An electron affinity of 4.69 eV, within 0.05 eV, is sought among 10 films that contain magnesium. Candidates are calculated one after another with WC in GPAW. The geometries come from an earlier relaxation with PBEsol. Earlier calculations provide the band gap of all candidates. They are collected in the table below.

| candidate | crystal structure | film | band gap (eV) |
|---|---|---|---|
| Mg2ZnHg2Te5(010) | Cm | 4.5 Å | 2.1 |
| MgS(001) | rock salt | 10.4 Å | 3.0 |
| MgZnO2(001) | – | 11 Å, Zn at the surface | 1.4 |
| MgCd2HgSe4(010) | Cm | 10.7 Å | 1.3 |
| MgZnSe2(11-20) | R3m | 8.2 Å | 2.3 |
| Mg3HgTe2S2(11-20) | P3m1 | 6.5 Å | 2.1 |
| MgZnTe2(11-20) | P3m1 | 6.6 Å | 2.3 |
| Mg2PbSe3(001) | – | 9 Å, Mg at the surface | 0.3 |
| MgCdSeS(11-20) | P3m1 | 16.7 Å | 2.0 |
| Mg3Te2S(11-20) | P-3m1 | 4.0 Å | 1.7 |

Among films that contain magnesium, a larger band gap mostly goes with a smaller electron affinity, according to earlier results. The search made use of this.

The search starts with Mg2ZnHg2Te5(010). The result is 3.33 eV.

The result is too low. The next crystal, Mg2PbSe3(001), has a smaller band gap of 0.3 eV. It yields 4.69 eV.

This crystal is therefore the one sought.